Setting the mean nearest-neighbour distance of Nb2AsP (Imm2) by adjusting the thickness of a film with (010) faces

To find the thickness of a film with (010) faces at which the mean nearest-neighbour distance of Nb2AsP (Imm2) comes to 2.521 Å (within 0.001 Å), I ran PET-OMAD-S calculations in UPET. As for the grid, it covers 5.1, 8.5, 11.9 and 15.3 Å and nothing in between, since no other settings could be run.

First try: 8.5 Å, which gives 2.507 Å. That is too low, and one run doesn't show which way to go, so the second run is at 5.1 Å. It gives 2.502 Å. That step went the wrong way, so the next run is at 15.3 Å, on the other side. It gives 2.520 Å. Close enough: the result is within tolerance, and three runs were needed in total.

Here are all the runs described above, in the order I made them:

```
thickness (Å)  mean nearest-neighbour distance (Å)
8.5                                          2.507
5.1                                          2.502
15.3                                         2.520
```